## Screening crystals of space group R3m by volume per atom

Candidates from a set of 8 crystals of space group R3m are calculated one at a time with LDA in CP2K 2026.2, until one shows a volume per atom of 11.574 Å³ within 0.700 Å³.

The table below lists the mean atomic mass of each candidate, which is known beforehand.

```
candidate    mean atomic mass (u)
In7SbAs5P                    95.1
MgPbSeS                      85.6
In5AsP3N                     75.6
ScInN2                       46.9
BiSbTe2S                    123.6
NiCu2Ag3Sb2                  94.1
Al2Ga3N5                     33.3
Si3C                         24.1
```

For crystals of space group R3m, earlier results link a higher mean atomic mass to a larger volume per atom in most cases, which directs the search.

The search begins with Al2Ga3N5, which yields 10.808 Å³.

To bring the value up, we select In5AsP3N, whose mean atomic mass of 75.6 u is higher, and obtain 23.384 Å³.

The straight line through the last two results meets the target at a mean atomic mass of about 35.9 u, so ScInN2, with 46.9 u, comes next. It gives 14.511 Å³.

Search terminated without result. From the results so far and the search rule, the sought crystal should have a mean atomic mass between 33.3 u and 46.9 u. None of the untried candidates falls in this interval. Closest value obtained: 10.808 Å³, for Al2Ga3N5.